### Tuning the minimum direct gap of Al2O3 (R-3c) by biaxial strain in the (0001) plane

For Al2O3 (R-3c), we look for the biaxial strain in the (0001) plane that gives a minimum direct gap of 7.873 eV within 0.040 eV, using PBE0@PBE calculations in GPAW. The crystal structures stem from an earlier relaxation with PBEsol. Runs are possible only at 0, +0.8, +1.6 and +2.4 %, and the search therefore stays within this set.

The first run, at 0 %, gives 8.643 eV.

The first run uses the outermost setting and returns a value that is too high, so every remaining candidate lies on one side of it. The next run uses +0.8 % and gives 8.385 eV.

A straight line through the last two runs reaches the target at about +2.39 %. The nearest available setting is +2.4 %, and it gives 7.872 eV.

That meets the tolerance, so no further run is needed.